The task is to find a crystal with a minimum direct gap of 6.34 eV, within 0.10 eV, among 12 crystals that contain hydrogen. The minimum direct gap of each candidate is computed separately with B3LYP in VASP. All structures had been relaxed with PBEsol before these calculations were made. The table lists the known mean atomic mass of every candidate.

| candidate | mean atomic mass (u) |
|---|---|
| LaH3O3 (P6_3) | 27.1 |
| Mg2FeH6 (Fm-3m) | 12.3 |
| AlHO2 (Pmn2_1) | 15.0 |
| RbCdH2I3O (Cc) | 74.6 |
| Li2HIO (Pnma) | 31.6 |
| ScH3O3 (P6_3/m) | 13.7 |
| Na2HIO (Pnma) | 38.0 |
| Ca5As3H (P6_3/mcm) | 47.4 |
| ScHO2 (Pmn2_1) | 19.5 |
| Ca2FeH6 (Fm-3m) | 15.8 |
| Ag2HIO (Pnma) | 71.9 |
| LuH3O3 (P6_3) | 32.3 |

Earlier results for crystals that contain hydrogen show that those with a higher mean atomic mass mostly have a smaller minimum direct gap. This guides the choice of the next candidate.

The first run concerns AlHO2 and gives 8.46 eV. This result is too high. A crystal with a higher mean atomic mass is tried next. That is Na2HIO, with a mean atomic mass of 38.0 u. It gives 4.91 eV. The line through the two most recent results reaches the target near a mean atomic mass of 28.7 u. We take LaH3O3 (27.1 u) and obtain 6.19 eV. The result falls short of the target. We therefore choose ScHO2, whose mean atomic mass is lower (19.5 u), and obtain 6.60 eV. After four runs, the interval for mean atomic mass has narrowed to 19.5 u to 27.1 u. This follows from the results and from the rule used to choose each candidate. Since no untried candidate lies in the interval, no further run is made. The closest value found was 6.19 eV, obtained for LaH3O3.